Finding the right biaxial strain in the (0001) plane for a chosen strain normal to the plane in Al2AsP (R3m)

At which biaxial strain in the (0001) plane does the strain normal to the plane of Al2AsP (R3m) reach 0.289 %, to within 0.060 %? Calculations with GFN1-xTB in tblite can answer that. Not every setting is open to calculation. Runs can be carried out at -1, -0.5, +0.5 and +1 % only.

A first calculation is made at +0.5 %. It returns -0.300 %. It is well established that a crystal that is stretched in a plane usually gets thinner across it. Given that the current value is too low, -1 % is the natural next choice, and it yields 0.595 %. The last two points, joined by a straight line, suggest about -0.49 %. Taking the nearest setting, -0.5 %, the result is 0.294 %. That meets the target within the tolerance, so no further runs are needed.